The target was a change in volume per atom of -0.46 %, within 0.07 %, among 15 iron-doped crystals. Calculations used MACE-MPA-0 in MACE 0.3.16, one candidate at a time.

Each candidate's distance to the site's neighbours, as obtained in earlier calculations, is given in the following table.

| candidate | crystal structure | defect | mean distance to neighbours (Å) |
|---|---|---|---|
| AlGa2As3 | P3m1 | Fe-doped, cell of 24 atoms | 2.40 |
| GaN | wurtzite | Fe-doped, cell of 48 atoms | 2.01 |
| Ti4AlCdC2 | P-6m2 | Fe-doped, cell of 32 atoms | 2.94 |
| Sc3Al2InN6 | P3m1 | Fe-doped, cell of 36 atoms | 1.98 |
| MgCu2O3 | Pmmn | Fe-doped, cell of 48 atoms | 2.08 |
| Al2Ga2AsN3 | P3m1 | Fe-doped, cell of 32 atoms | 2.07 |
| Rb2Pd3Se4 | Fddd | Fe-doped, cell of 36 atoms | 2.42 |
| NbAlRu2 | Heusler | Fe-doped, cell of 32 atoms | 2.64 |
| PtSnSe4 | Imma | Fe-doped, cell of 24 atoms | 2.40 |
| Al4Cu | I4/mmm | Fe-doped, cell of 25 atoms | 2.63 |
| BaTiO3 | R3m | Fe-doped, −3% biaxial strain in the (0001) plane, cell of 35 atoms | 2.02 |
| MnB2 | P6/mmm | Fe-doped, cell of 24 atoms | 2.21 |
| MnSiO4 | Cmmm | Fe-doped, cell of 36 atoms | 1.95 |
| Mg2Zn3O5 | Imm2 | Fe-doped, cell of 30 atoms | 2.03 |
| TaCo2 | cubic Laves | Fe-doped, cell of 24 atoms | 2.38 |

Earlier data on iron-doped crystals linked a larger distance to the site's neighbours with a smaller change in volume per atom in most cases. This relation, limited to iron-doped crystals, directed the search.

Candidate 1, Fe-doped BaTiO3, gave a change in volume per atom of -0.21 %. Since the value exceeded the target, Fe-doped MgCu2O3 was chosen for its larger distance to the site's neighbours of 2.08 Å. Its result was 0.42 %. The result for Fe-doped MgCu2O3 moved away from the target, against the rule of thumb, so the distance to the site's neighbours was not all that counted. The search continued. Since the value exceeded the target, Fe-doped Rb2Pd3Se4 was chosen for its larger distance to the site's neighbours of 2.42 Å. Its result was -0.48 %. With this result inside the tolerance, the crystal was identified and no further candidates were examined. The search used three runs.